### Reaching a target density in Cd4Te3Se (Amm2) by varying the share of Te replaced by S

The question: at which share of Te replaced by S does the density of Cd4Te3Se (Amm2) reach 5.8 g/cm³, within 0.1 g/cm³? Calculations with PBEsol in VASP 6.6.1 answer it. Runs are available only at 0, 33.3, 66.7 and 100 %.

The starting point is 100 %. There the value is 5.1 g/cm³.
The search starts at the edge of the range of settings. That first value is already too low. So every remaining candidate lies on one side. Next comes 66.7 %. The result is 5.4 g/cm³.
By a linear estimate, the target lies at about 22 %. The nearest setting available is 33.3 %, which yields 5.6 g/cm³.
We moved in the right direction, but too little. The next setting, 0 %, goes further. The result is 5.8 g/cm³.
The target was 5.8 g/cm³. This result lies within the tolerance, so we stop after four runs.